Target: density of 10.507 g/cm³ for Nb2WC3 (P-3m1), within 0.020 g/cm³. Setting to vary: biaxial strain in the (0001) plane. Calculations with PET-OMAD-S in UPET. We can compute at -2, -1, 0, +1 and +2 % and at no other settings.

First run at 0 %: 10.432 g/cm³.

So far the value is too low. We know that stretching a crystal usually lowers its density. That points to −2 %, which gives 10.614 g/cm³.

By a straight line through the last two points, the target lies at about −0.8 %. The run at −1 %, the closest setting available, gives 10.519 g/cm³.

The result is within the tolerance. The search is finished after three runs.